Which crystal, of 12 crystals of space group Fm-3m, reaches a density of 12.558 g/cm³, within 0.200 g/cm³? Candidates are calculated singly with PW91 in VASP.

For every candidate the mean atomic mass is known in advance:

| candidate | mean atomic mass (u) |
|---|---|
| Li3Zn | 22 |
| AlCu3 | 54 |
| YAg2AuCl6 | 71 |
| YCd3 | 107 |
| Sr2OsH6 | 41 |
| TaPb2BiO6 | 90 |
| Hf3Sn | 164 |
| Li3Au | 54 |
| Ti3Sn | 66 |
| Zr3Sn | 98 |
| ScTaPb2O6 | 74 |
| SrSn2PbO6 | 63 |

Earlier results for crystals of space group Fm-3m show that those with a higher mean atomic mass mostly have a higher density. This guides the choice of candidate.

First: Li3Zn. Result: 2.174 g/cm³.

Below the target. Hf3Sn has a higher mean atomic mass, 164 u, and gives 12.541 g/cm³.

This is the crystal that was looked for, so the search ends.